Among 12 crystals of two elements, which one reaches a density of 6.250 g/cm³ within 0.300 g/cm³? HSE06 calculations in the unnamed plane-wave code test one candidate at a time. For each candidate, the mean atomic mass is already available:

\begin{tabular}{lrr}
\hline
candidate & structure & mean atomic mass (u) \\
\hline
Fe7Ni & Fm-3m & 56.2 \\
PbSe2 & Fd-3m & 121.7 \\
InSb & P4/nmm & 118.3 \\
TaPd5 & C2/m & 118.8 \\
Al2Ru & Cmcm & 51.7 \\
V2C & CdI2 type & 38.0 \\
SnS2 & Fd-3m & 60.9 \\
MoGe2 & I4/mmm & 80.4 \\
Pd3Sn & Cu3Au type & 109.5 \\
In3Ag5 & Amm2 & 110.5 \\
CuPd & CsCl type & 85.0 \\
Hf2Ni & I4/mcm & 138.6 \\
\hline
\end{tabular}

For crystals of two elements, earlier results link a higher mean atomic mass to a higher density in most cases. The choice of the next candidate follows this trend. First comes TaPd5. Its density is 13.085 g/cm³. Since the value lies above the target, V2C is chosen next for its lower mean atomic mass of 38.0 u. It yields 6.013 g/cm³. At 6.013 g/cm³, V2C reaches the target of 6.250 g/cm³, after two runs.